Calculations with PET-OMat-S in UPET, made one candidate at a time, are used to find which of 8 crystals of space group P3m1 reaches a minimum optical phonon frequency of 68 cm⁻¹, within 3 cm⁻¹.

Here are the candidates alongside their mean nearest-neighbour distance, as found in earlier calculations.

<table>
<tr><th>candidate</th><th>mean nearest-neighbour distance (Å)</th></tr>
<tr><td>Ta3NbAl8</td><td>2.67</td></tr>
<tr><td>NiPtRu2</td><td>2.58</td></tr>
<tr><td>ZrTiVN3</td><td>2.15</td></tr>
<tr><td>MgMnTe2</td><td>2.77</td></tr>
<tr><td>MgCdHgTe3</td><td>2.85</td></tr>
<tr><td>TaWN</td><td>2.19</td></tr>
<tr><td>InAu3Pd</td><td>2.73</td></tr>
<tr><td>Ni3Pt2Si3Ge2</td><td>2.40</td></tr>
</table>

Looking at earlier results for crystals of space group P3m1, a larger mean nearest-neighbour distance generally comes with a lower minimum optical phonon frequency. This trend, limited to crystals of space group P3m1, shapes the search. We start with MgCdHgTe3, which gives 23 cm⁻¹. The result falls short, pointing to a crystal with a smaller mean nearest-neighbour distance. We take Ta3NbAl8, at 2.67 Å, and obtain 89 cm⁻¹. A linear estimate from the two latest results places the target at about 2.73 Å in mean nearest-neighbour distance. InAu3Pd, at 2.73 Å, is the closest remaining candidate, giving 33 cm⁻¹. Here the search runs out of candidates. The guiding rule and the figures gathered over three runs suggest that the crystal in question ought to have a mean nearest-neighbour distance between 2.67 Å and 2.73 Å. None of the untried crystals falls within those bounds, however. The best result remains that of Ta3NbAl8, at 89 cm⁻¹.